Selection by effective electron mass within a set of crystals of space group Pm

Among 11 crystals of space group Pm, which one has an effective electron mass of 0.239 mₑ? The tolerance is 0.010 mₑ. Candidates are calculated one after another with LDA in CP2K 2026.2. The candidates and their minimum direct gaps, known from earlier calculations, are shown in the table below.

```
candidate	minimum direct gap (eV)
ZnCd3Se4	0.5
AlGa2InAs4	0.5
AlGa2InSb4	0.3
Al2Ga2SbP3	0.6
CdSnH2O4	1.1
Mg2CdSn5Se8	0.6
Si7PbC8	1.3
Ga8Se7S	0.8
GaIn2BN4	0.8
YMgGaSnN4	1.0
Ga4Te2SeS	0.6
```

Earlier results for crystals of space group Pm show that those with a larger minimum direct gap mostly have a larger effective electron mass. This trend guides the choice of candidates.

The search begins with ZnCd3Se4, which gives an effective electron mass of 0.052 mₑ. This is too low. A crystal with a larger minimum direct gap is next: CdSnH2O4, with 1.1 eV. It gives 0.241 mₑ. This crystal meets the requirement. The search ends after two runs.